Goal: find the share of Sc replaced by Ni that gives ScAl (CsCl type) a volume per atom of 18.79 Å³, to within 0.40 Å³. Each run is a PBEsol calculation in VASP. Calculations exist for 0, 33.3, 66.7 and 100 % and for no other settings.

A first calculation at 33.3 % returns 16.26 Å³.

Below target. With only one run the direction is unclear, so we test 66.7 %, which gives 14.26 Å³.

That moved away from the target. The next run is on the other side, at 0 %. It gives 18.73 Å³.

This is within the tolerance, so the search ends.

Here are all the runs, in the order they were carried out.

| share replaced (%) | volume per atom (Å³) |
|---|---|
| 33.3 | 16.26 |
| 66.7 | 14.26 |
| 0 | 18.73 |